This section determines the biaxial strain in the (110) plane that brings the density of TiSiC2 (P-4m2) to 3.43 g/cm³, to within 0.01 g/cm³, using BLYP as implemented in VASP. Calculations are available only at the settings -2, -1, 0, +1 and +2 %.

The search begins at +2 %, where the result is 3.34 g/cm³. It is established that stretching a crystal usually lowers its density. Since the value so far is too low, the search moved to 0 %, where the calculation gave 3.39 g/cm³. A straight line fitted to the previous two runs crosses the target at about -1.6 %. The next calculation uses the closest available setting, -2 %, and yields 3.46 g/cm³. From the last two runs, a linear estimate puts the target at roughly -1.1 %. At -1 %, the nearest setting available, the result is 3.42 g/cm³. The result falls within the tolerance, which ends the search after four runs.